Task: find the strain along [100] under uniaxial stress at which ZrHfN2 (C2/m) has a density of 10.57 g/cm³ (tolerance 0.01 g/cm³). Calculations are run with PET-OMAD-S in UPET. Runs are possible only at the following settings: 0, +1, +2 and +3 %.

The first run is made at +2 %. Result: 10.60 g/cm³. The value so far is too high. Since stretching a crystal usually lowers its density, the next setting was taken on the side this indicates: +3 %, which gave 10.57 g/cm³. This meets the target of 10.57 g/cm³ within the tolerance. No further runs were made.